**The surface energy of films that contain indium and the search for a target value**

Sought: a crystal among 10 films that contain indium with a surface energy of 1.3 J/m², to within 0.1 J/m². Calculations use PET-OMat-S in UPET 0.3.1, one candidate after another. The following values of mean nearest-neighbour distance for the candidates come from earlier calculations.

```
candidate	crystal structure	film	mean nearest-neighbour distance (Å)
GaInP2(110)	I-42d	6.0 Å	2.4053
TiIn(11-20)	WC type	7.7 Å	2.8145
InAlN2(010)	Cm	8.3 Å	1.9329
InN(110)	zinc blende	7.1 Å	2.1330
Al4InSb5(11-20)	R3m	8.9 Å	2.7014
ScInN2(010)	Pmc2_1	12.2 Å	2.0952
InAs(010)	rock salt	8.2 Å	2.7547
GaIn2P3(010)	Imm2	12.1 Å	2.4572
Mn3Ga2InNi6(10-10)	P-3m1	10.8 Å	2.4447
GaIn2N3(11-20)	P3m1	3.4 Å	1.9599
```

The choice rests on earlier results for films that contain indium, in which a larger mean nearest-neighbour distance mostly comes with a lower surface energy. First up is GaIn2P3(010), with a result of 0.6 J/m². Too low, so the search moves to a smaller mean nearest-neighbour distance. InAlN2(010), at 1.9329 Å, gives 1.5 J/m². Linear estimate from the last two results: a mean nearest-neighbour distance of about 2.0494 Å. The closest remaining candidate is ScInN2(010), at 2.0952 Å, giving 1.3 J/m². ScInN2(010) meets the target with 1.3 J/m², after three runs.